For SrAg2Si2 (I4/mmm), the aim is a density of 5.945 g/cm³, within 0.010 g/cm³, and the biaxial strain in the (001) plane needed for it is sought through calculations with r2SCAN in VASP. Runs could be performed at -2, -1, 0, +1 and +2 % and at no other settings.

The first run, at 0 %, gives 5.913 g/cm³. Here the value was too low, and stretching a crystal usually lowers its density. The next setting chosen on that basis was −2 %, giving 6.059 g/cm³. The target lies between the results at −2 % and 0 %, so the next run is at −1 %, between the two. It gives 5.984 g/cm³. Between −1 % and 0 %, which are neighbours among the available settings, the target of 5.945 g/cm³ is crossed, yet both results miss the tolerance. Of these, 0 % comes closest at 5.913 g/cm³. Linear interpolation places the target near −0.5 %.